For HfSe2 (single layer), I determine with HSE06@PBE calculations in GPAW the biaxial strain in its plane at which the band gap comes to 1.511 eV within 0.020 eV. The structures used here had been relaxed beforehand with PBEsol, a different method. Only the settings -0.8, 0, +0.8 and +1.6 % could be computed, so the answer has to be chosen from among them.

My first run, at -0.8 %, gives 1.135 eV. I began at an extreme of the setting range and obtained a value below the target. That left settings on one side only, and I continued with +0.8 %, which yielded 1.383 eV. A straight line through the last two runs reaches the target at about +1.63 %. The nearest available setting is +1.6 %, which gives 1.499 eV. This is close enough to 1.511 eV to meet the tolerance, and I stopped there.